This search concerns SiC (wurtzite). We want its mean nearest-neighbour distance to come to 1.8396 Å, within 0.0007 Å, by choosing the biaxial strain in the (0001) plane. Each setting is calculated with Tersoff in LAMMPS 22 Jul 2025. Only a fixed set of settings is available. These are -1, -0.5, 0, +0.5 and +1 %.

The first setting tried is 0 %. It yields 1.8531 Å. Our value is too high. It is known that stretching a crystal usually moves its atoms apart. This points to -1 % as the next setting. With -1 %, the value is 1.8401 Å. This value is close enough to the target. No further runs are needed.